At what pressure does the density of CdCl2 (R-3m) come to 4.42 g/cm³, within 0.03 g/cm³? To find out, we ran PBE+D3 calculations in GPAW 26.7.0 at several settings. The settings open to us are 0, 1.5, 3 and 6 GPa, and no runs are possible in between.

A first run at 6 GPa comes out at 4.70 g/cm³. Our current value is too high. Physics points the way here: pressure raises the density. Following that, we moved to 1.5 GPa and obtained 4.26 g/cm³.

Drawing a straight line through the last two results puts the target near 3.1 GPa, so we run at 3 GPa, the closest setting available, and get 4.43 g/cm³. That is close enough to the target of 4.42 g/cm³, and no further runs are needed.